Here the search runs over 15 crystals that contain gallium. The aim is a volume per atom of 28.8 Å³, within 0.8 Å³, and each candidate is calculated separately with SevenNet-0 in SevenNet 0.13.0. What we know in advance is the mean atomic mass of each candidate, shown in the table below.

| candidate | mean atomic mass (u) |
|---|---|
| K2GaAuCl6 (Fm-3m) | 55.76 |
| ZnAlGaO4 (Imma) | 32.30 |
| MgGa2Te2Se2 (C2) | 82.41 |
| AlGaIn2N4 (I-4) | 47.80 |
| Ga3As2P (P3m1) | 65.00 |
| Al3GaSe6 (Cm) | 62.45 |
| GaCuS2 (P4/mmm) | 49.35 |
| GaBP2 (P-4m2) | 35.62 |
| Ga2In3Sb2As3 (R3m) | 95.22 |
| NbGaO4 (P2/c) | 37.77 |
| GaIn3H12 (R-3m) | 26.64 |
| Ga3SbN2 (P3m1) | 59.82 |
| Ga2BAs3 (P3m1) | 62.50 |
| Al3GaSb4 (P-43m) | 79.71 |
| AlGa3In2N6 (P1) | 45.82 |

Within crystals that contain gallium, earlier results show a higher mean atomic mass mostly paired with a larger volume per atom, and this is what guides the choice here.

We begin with Ga2In3Sb2As3 and obtain 29.8 Å³. To bring the value down, we move to a lower mean atomic mass and take MgGa2Te2Se2, at 82.41 u. The calculation gives 29.3 Å³. The result meets the target of 28.8 Å³ within the tolerance, and this crystal is the one sought.